The aim here is to find, among 13 crystals of space group R3m, one with a band gap of 1.55 eV to within 0.10 eV. Each candidate is calculated in turn using r2SCAN in GPAW 26.7.0. We used crystal structures relaxed earlier with PBE. For guidance, the table below gives the known mean atomic mass of every candidate.

```
candidate,mean atomic mass (u)
GaAuAsP,93.15
KTaO3,53.61
LiCuIBr,69.32
CsGeBr3,89.05
K2TaNbO6,44.80
GaAlN2,31.18
GaInSbP,84.32
Al2BiAs,84.47
ZnSiN2,30.37
CdSnTeSe,109.42
GaAuTe2,130.47
CsGeI3,117.25
CsGeCl3,62.38
```

Earlier results for crystals of space group R3m show that those with a higher mean atomic mass mostly have a smaller band gap, which helps guide the choice here.

The search opens with GaAuTe2, and its band gap is 0.00 eV. The value falls short, so we move to CsGeBr3, with a lower mean atomic mass of 89.05 u, and obtain 1.62 eV. That settles it: this is the crystal the search set out to find.